# Screening crystals that contain tellurium for a specified formation energy

It was to be found which of 11 crystals that contain tellurium reaches a formation energy of −1.7128 eV/atom, within 0.0600 eV/atom. For this, the candidates were calculated one at a time with MACE-MPA-0+D3(BJ), using MACE 0.3.16.

The candidates are listed below together with their mean atomic mass, known from before.

```json
[
  {"candidate": "Mg2SnTe3 (Immm)", "mean atomic mass (u)": 91.69},
  {"candidate": "ScBiTeSe2 (R3m)", "mean atomic mass (u)": 107.90},
  {"candidate": "BiSb3Te5S (R3m)", "mean atomic mass (u)": 124.43},
  {"candidate": "InGeTe3 (R-3)", "mean atomic mass (u)": 114.05},
  {"candidate": "GeTeO4 (Cmmm)", "mean atomic mass (u)": 44.04},
  {"candidate": "SrCa2Te3 (P-3m1)", "mean atomic mass (u)": 91.76},
  {"candidate": "GeSnSb4Te8 (Cm)", "mean atomic mass (u)": 121.37},
  {"candidate": "As4Te4SeS (P2/m)", "mean atomic mass (u)": 92.11},
  {"candidate": "Al2TeO6 (Cmmm)", "mean atomic mass (u)": 30.84},
  {"candidate": "Li2TeO3 (Cmm2)", "mean atomic mass (u)": 31.58},
  {"candidate": "Sb2Te2S (Cm)", "mean atomic mass (u)": 106.16}
]
```

Among crystals that contain tellurium, earlier results indicate that the formation energy is mostly higher where the mean atomic mass is higher. This served as a guide in the search.

The first candidate taken was ScBiTeSe2, and its formation energy came out as −0.8999 eV/atom.

Too high a result was obtained, and the next candidate, Mg2SnTe3, was picked for its lower mean atomic mass of 91.69 u. Its result is −0.6409 eV/atom.

For Mg2SnTe3, the result went the wrong way, which shows that the mean atomic mass does not decide everything. The search was continued from there. To bring the result down, GeTeO4 was taken next, as its mean atomic mass of 44.04 u is lower. It gave −1.3797 eV/atom.

To bring the result down, Al2TeO6 was taken next, as its mean atomic mass of 30.84 u is lower. It gave −2.3307 eV/atom.

The last two results, joined by a straight line, reach the target at a mean atomic mass of about 39.42 u. The candidate nearest to this, Li2TeO3 (31.58 u), gave −1.7489 eV/atom.

This lies within the tolerance, and the search was stopped after five runs, with this crystal as the result.